Task: determine the pressure for which the lattice parameter a of Al4SbPS3 (P-6m2) equals 7.5624 Å to within 0.0090 Å, using PBE+D3(BJ) calculations in CP2K 2026.2. The runs are restricted to 0, 2, 4 and 8 GPa, and no other settings are available.

At 0 GPa the result is 7.6113 Å. At present the value is too high. It is known that pressure usually shortens the lattice parameters, so the search moves to 4 GPa. This gives 7.5165 Å. A linear estimate from the last two runs puts the target near 2.1 GPa. We take the closest setting, 2 GPa, and obtain 7.5615 Å. That lies within the tolerance, and the search is complete after three runs.